Among 12 indium-doped crystals, one with a change in volume per atom within 0.100 % of 1.723 % is sought. Calculations are performed with GFN1-xTB in tblite 0.8.0 for a single candidate at a time. For each candidate, the distance to the site's neighbours is available from earlier calculations. The values are as follows.

```
candidate	crystal structure	defect	mean distance to neighbours (Å)
AlGa4As5	R3m	In-doped, cell of 30 atoms	2.6612
Al5B2P7	Imm2	In-doped, cell of 28 atoms	2.5731
Si9Sn5	R3m	In-doped, cell of 42 atoms	2.6755
Al6As5P	P3m1	In-doped, cell of 36 atoms	2.6592
AlAs	zinc blende	In-doped, cell of 32 atoms	2.6717
Al3Ga3As4P2	P3m1	In-doped, cell of 36 atoms	2.6326
Si5GeSn2	Pm	In-doped, cell of 32 atoms	2.7123
Al4GaP5	R3m	In-doped, cell of 30 atoms	2.6300
Si5Sn	I-4m2	In-doped, cell of 30 atoms	2.6686
TiO2	P4_2/mnm	In-doped, +1.2% biaxial strain in the (001) plane, cell of 24 atoms	2.1520
Si3Ge2	R-3m	In-doped, cell of 30 atoms	2.6796
BN	wurtzite	In-doped, cell of 72 atoms	1.9203
```

For indium-doped crystals, earlier results indicate that the change in volume per atom is mostly smaller where the distance to the site's neighbours is larger. This trend is used to choose the next candidate.

1. Starting with In-doped TiO2, one obtains a change in volume per atom of 2.619 %.
2. Since the result is too high, the search moves to a larger distance to the site's neighbours. The candidate In-doped Al5B2P7, whose distance to the site's neighbours is 2.5731 Å, gives 1.788 %.

It is thus the crystal that was sought, and the search ends here.